### Tuning the mean nearest-neighbour distance of GaInAsP (Pmm2) through the biaxial strain in the (001) plane

The aim of this part of the work was to locate the biaxial strain in the (001) plane for which the mean nearest-neighbour distance of GaInAsP (Pmm2) equals 2.491 Å within a tolerance of 0.001 Å. The calculations were carried out with PBE in VASP 6.6.1. Since runs are possible only at -1, -0.5, 0, +0.5 and +1 %, the answer is restricted to these values.

An initial calculation at +1 % yields 2.496 Å.

It is known that stretching a crystal usually moves its atoms apart. As the current result was too high, this pointed to +0.5 % as the next setting, and the run there gave 2.491 Å.

The result is thus within the tolerance, and the search concluded after two runs in total.